Calculations with SevenNet-l3i5+D3(BJ), performed in SevenNet 0.13.0, are used to find the share of Ba replaced by Sr that brings the volume per atom of BaO2 (I4/mmm) to 14.821 Å³ within 0.100 Å³. Only the settings 0, 25, 50, 75 and 100 % could be sampled in the runs.

Starting at 100 %, the calculation yields 14.005 Å³.

Since the value at the extreme setting used first was too low, the search was continued on the only remaining side, with 75 %. A value of 14.765 Å³ was obtained. Since the deviation from 14.821 Å³ is within the tolerance, this setting was accepted and the search was terminated after two runs.